Among 9 crystals of space group I-4 that contain arsenic, I looked for one with a band gap of 1.06 eV (within 0.04 eV), calculating candidates one by one with LDA in VASP 6.6.1.

For each candidate, the mean nearest-neighbour distance from earlier calculations is as follows.

| candidate | mean nearest-neighbour distance (Å) |
|---|---|
| Ga5As4P | 2.385 |
| Hg2GeSnAs4 | 2.511 |
| Cd2GeSnAs4 | 2.503 |
| In5As4P | 2.573 |
| Pd3As | 2.465 |
| In4Sb2AsP | 2.616 |
| Ga4Sb2AsP | 2.431 |
| AlGa4As5 | 2.432 |
| BAsO4 | 1.501 |

Among crystals of space group I-4 that contain arsenic, a larger mean nearest-neighbour distance has generally gone together with a smaller band gap in earlier results. The selection here is guided accordingly.

The calculation for In4Sb2AsP, the first candidate, gives 0.00 eV. The value is too low. Moving to a smaller mean nearest-neighbour distance, the next candidate was Ga5As4P, with 2.385 Å, and it gave 0.78 eV. Since the result is below the target, I chose a crystal with a smaller mean nearest-neighbour distance, namely BAsO4 (1.501 Å), which gave 4.48 eV. After three runs, the search has not found a suitable crystal. The results and the guiding rule place the wanted mean nearest-neighbour distance between 1.501 Å and 2.385 Å, yet no candidate left to try lies in that interval. The nearest value came from Ga5As4P, with 0.78 eV.